Which of 12 crystals of space group R32 has a band gap of 2.489 eV, within 0.200 eV? The band gap is calculated for one candidate at a time with r2SCAN in GPAW. For each candidate, the table gives the known mean atomic mass.

```
candidate   mean atomic mass (u)
ZrIn2PbO6                  62.41
Sc2PbB2S7                  45.26
ScAlO3                     23.99
TiAl2PbO6                  40.50
Al2PbB2O7                  32.90
ScGaO3                     32.54
Hf3Mo3Sn2                 132.59
ScInO3                     41.55
Sc2TiPbO6                  44.10
YAl2InO6                   35.37
RbZn2BH2O3                 30.78
HgGeO3                     64.24
```

Guiding the choice is a trend seen in earlier results for crystals of space group R32: a higher mean atomic mass mostly goes with a smaller band gap.

Starting with RbZn2BH2O3, the calculation gives 4.701 eV. The next candidate, HgGeO3, has a higher mean atomic mass (64.24 u), as the last result was too high. It gives 0.000 eV. Next is Sc2PbB2S7, with a mean atomic mass of 45.26 u, closest among the remaining candidates to the estimate of 46.52 u from a straight line through the last two results. It gives 2.503 eV. At 2.503 eV, the value for Sc2PbB2S7 meets the target of 2.489 eV, found after three runs.